This section describes a search: at which biaxial strain in the (0001) plane does the mean nearest-neighbour distance of Cr2WMoN4 (P3m1) come to 2.0725 Å, within 0.0010 Å? The calculations were done with SevenNet-l3i5, using SevenNet. The choice is limited to -3, -2, -1 and 0 %. Runs at other settings are not possible.

Our starting point is -1 %, which gives 2.0788 Å.

The result so far is too high, and stretching a crystal usually moves its atoms apart. On that basis the search continues with -3 %, which returns 2.0661 Å.

Drawing a straight line through the last two results, we expect the target at about -2.0 %. The nearest setting we can use is -2 %, and it gives 2.0726 Å.

With this result inside the tolerance, the search is complete. It took three runs in total.

Below, the same runs are set out in a single table, in the order in which they were carried out.

```
strain (%)  mean nearest-neighbour distance (Å)
-1                                       2.0788
-3                                       2.0661
-2                                       2.0726
```